Here we search 9 zirconium-doped crystals that contain germanium for one with a change in volume per atom of −3.003 %, accepting a deviation of 0.200 %. The calculations, made one candidate at a time, use MACE-MPA-0 in MACE 0.3.16.

The following table gives the distance to the site's neighbours for every candidate. These values were obtained in earlier calculations.

| candidate | crystal structure | defect | mean distance to neighbours (Å) |
|---|---|---|---|
| Nb3Ge | Pm-3n | Zr-doped, cell of 32 atoms | 3.034 |
| Na2Al2SiGe | P4mm | Zr-doped, cell of 24 atoms | 3.231 |
| HfTi3Si3Ge | Pm | Zr-doped, cell of 32 atoms | 2.753 |
| Ti2Pt2SiGe | R3m | Zr-doped, −0.8% biaxial strain in the (0001) plane, cell of 24 atoms | 2.860 |
| Sc2Au2GeSn | P-4m2 | Zr-doped, cell of 24 atoms | 2.752 |
| CaBe2Ge2 | P4/nmm | Zr-doped, cell of 40 atoms | 3.065 |
| Sc5Ge3 | P6_3/mcm | Zr-doped, cell of 32 atoms | 2.876 |
| HfTiSi2Ge2 | F222 | Zr-doped, cell of 36 atoms | 2.846 |
| Hf2SiGeO8 | I-4 | Zr-doped, cell of 24 atoms | 2.236 |

It helps to know a trend seen in earlier results for zirconium-doped crystals that contain germanium: a larger distance to the site's neighbours usually comes with a smaller change in volume per atom. We rely on this trend when picking candidates.

We begin with Zr-doped Sc2Au2GeSn. Its change in volume per atom comes out as 0.208 %. This is too high, so we next choose a crystal with a larger distance to the site's neighbours: Zr-doped Na2Al2SiGe, whose distance to the site's neighbours is 3.231 Å. It gives −3.672 %. From a straight line through the last two results we estimate a distance to the site's neighbours of about 3.148 Å. The best match among the remaining crystals is Zr-doped CaBe2Ge2 (3.065 Å), for which we find −1.478 %. In summary, the search closes without a result. The results so far and the guiding rule point to a distance to the site's neighbours between 3.065 Å and 3.231 Å, but no untried candidate lies in that range. Across three runs, the closest value was −3.672 %, obtained for Zr-doped Na2Al2SiGe.